# Screening crystals that contain fluorine for a crystal with a given minimum direct gap

Which of 12 crystals that contain fluorine has a minimum direct gap of 12.624 eV, within 0.400 eV? We answer this by calculating candidates one by one with GLLB-SC in GPAW 26.7.0. All structures were first relaxed with r2SCAN and then used as they were. We already know the mean atomic mass of every candidate, as the table below shows.

```
candidate,structure,mean atomic mass (u)
K2AgSbF6,Fm-3m,42.18
SnPbBr2F2,P4mm,87.29
NaBF4,Cmcm,18.30
Ca2CdSe2F2,P-4m2,55.50
Li3InF6,Fm-3m,24.96
SrF2,P-62m,41.87
K2SnF6,Fm-3m,34.54
CaF2,P-62m,26.02
TiTl2F6,P-3m1,63.40
BiF3,Fm-3m,66.49
InF3,R-3c,42.95
Y2PF3,Cmmm,44.30
```

Earlier results help here. Among crystals that contain fluorine, those whose mean atomic mass is higher mostly have a minimum direct gap that is smaller, and this guides the choice.

We begin with InF3, which gives 7.892 eV. The result is too low. Following the rule of thumb, we pick NaBF4, which has a lower mean atomic mass of 18.30 u, and obtain 14.835 eV. A linear estimate from the last two results suggests a mean atomic mass near 26.15 u. The closest remaining candidate is CaF2, at 26.02 u, which yields 12.756 eV. It matches the target of 12.624 eV, and the search stops with this crystal.